**Which pressure brings PdTe (NiAs type) to the desired maximum zone-centre phonon frequency without LO shift**

At which pressure does the maximum zone-centre phonon frequency without LO shift of PdTe (NiAs type) reach 193.4 cm⁻¹, within 0.6 cm⁻¹? To answer this I ran calculations with PBEsol in the unnamed plane-wave code. Please keep in mind that the runs are restricted to 0, 1, 2 and 3 GPa.

The first run, at 0 GPa, gave 185.2 cm⁻¹.

1 GPa was tried next, because the first run, made at the end of the range of settings, gave a value that was too low and left candidates on one side only. It gave 189.2 cm⁻¹.

A linear estimate based on the last two runs gives about 2.1 GPa, so I took the nearest available setting, 2 GPa. It gave 193.1 cm⁻¹.

With this result the target is met within the tolerance, after three runs.